To see where the mean nearest-neighbour distance of Nb7Co6 (R-3m) comes to 2.557 Å within 0.001 Å, I varied the biaxial strain in the (0001) plane and calculated each case with PET-OMat-S in UPET. The settings available to me are -1.5, -0.75, 0, +0.75 and +1.5 %, and nothing in between.

My first run, at 0 %, gave 2.566 Å. The last result was too high, and since stretching a crystal usually moves its atoms apart, -1.5 % was the sensible next setting. That run gave 2.557 Å. This is close enough to 2.557 Å, and the search ended with that run.